### Selecting from crystals of space group P4mm by maximum zone-centre phonon frequency without LO shift

Target maximum zone-centre phonon frequency without LO shift 761.7 cm⁻¹, tolerance 20.0 cm⁻¹, among 13 crystals of space group P4mm. Calculations one candidate at a time, PBEsol in VASP.

Candidates and their volume per atom from prior calculations:

| candidate | volume per atom (Å³) |
|---|---|
| TiAlNiCu | 12.89 |
| SrTi2PbO6 | 12.09 |
| Na2Cu2TeSe | 20.28 |
| CsY2AsC | 33.61 |
| AlGaAu | 17.91 |
| MgHfO3 | 13.43 |
| NbPtIrRu | 14.93 |
| K2Cu2TeSe | 24.23 |
| ZnIrRuSn | 14.87 |
| Rb2Ca2SbAs | 36.95 |
| TiTaAlRu | 15.63 |
| TaAlCoPt | 13.67 |
| Rb2Cu2TeSe | 26.16 |

Among crystals of space group P4mm, those with a larger volume per atom have mostly had a lower maximum zone-centre phonon frequency without LO shift in earlier results. The choice follows this trend.

For TaAlCoPt, calculated first, the result is 354.6 cm⁻¹. Since the value is below the target, SrTi2PbO6 follows, with its smaller volume per atom of 12.09 Å³. It gives 774.1 cm⁻¹. This crystal meets the target within tolerance, found after two runs. End of search.